For Mg2Zn2Te3Se (Pm), the biaxial strain in the (001) plane is varied until the band gap lies within 0.007 eV of 2.113 eV. The band gap at each setting is calculated with B3LYP in VASP. The structures had been relaxed with PBEsol before these calculations. Runs are available only at 0, +1, +2 and +3 %.

A first calculation at +3 % yields 1.911 eV. The first result, obtained at the outermost setting, is under the target. All remaining settings therefore lie in one direction, and the next run, with +2 %, gives 2.020 eV.

A straight line through the last two runs reaches the target at about +1.1 %. The nearest available setting, +1 %, gives 2.112 eV. The search is complete after three runs, since this value is within the tolerance.